**Setting the mean nearest-neighbour distance of InSb (wurtzite) by adjusting the shear strain between [0001] and [1-100]**

The aim is to find the shear strain between [0001] and [1-100] giving InSb (wurtzite) a mean nearest-neighbour distance of 2.822 Å, accurate to 0.001 Å. Each run is an HSE12 calculation in VASP. We can run calculations at 0, +1.5, +3 and +4.5 % and at no other settings.

At +4.5 %, the first value obtained is 2.813 Å. With the first run at the end of the available range and its result too low, the search can only move one way. Next is +1.5 %, which gives 2.820 Å.

From a straight line through the last two runs, the target should lie near +0.6 %. A run at 0 %, the nearest setting on offer, gives 2.823 Å. This meets the target of 2.822 Å within the tolerance, so no further runs are needed.